Searching crystals that contain calcium for a target effective electron mass

Which of 11 crystals that contain calcium has an effective electron mass of 0.58 mₑ, within 0.02 mₑ? The effective electron mass is calculated with r2SCAN in the unnamed plane-wave code, one candidate at a time. Previous calculations provide the band gap of each candidate. They are listed in the table below.

| candidate | structure | band gap (eV) |
|---|---|---|
| BaCaZr2O6 | Fm-3m | 3.8 |
| CaO | rock salt | 4.2 |
| CaLa2S4 | I-42d | 2.5 |
| BaSr2CaSb2O | I4mm | 1.3 |
| CaSeO4 | Cmcm | 4.6 |
| BaCaHf2O6 | Fm-3m | 4.2 |
| Ca6BiSbN2 | Fm-3m | 0.7 |
| CaInAsSe | R3m | 0.7 |
| Ba2CaTi3O9 | P-3m1 | 2.2 |
| BaCaSn2O6 | I-42m | 2.4 |
| SrCaZr2O6 | P4/mmm | 3.9 |

To choose among the candidates, we use what earlier results for crystals that contain calcium show: a larger band gap mostly comes with a larger effective electron mass.

The first candidate is BaCaHf2O6, with an effective electron mass of 0.51 mₑ. The result falls short, and the next choice is CaSeO4, whose band gap of 4.6 eV is larger. It yields 0.59 mₑ. This crystal is the one that was looked for, so the search ends here.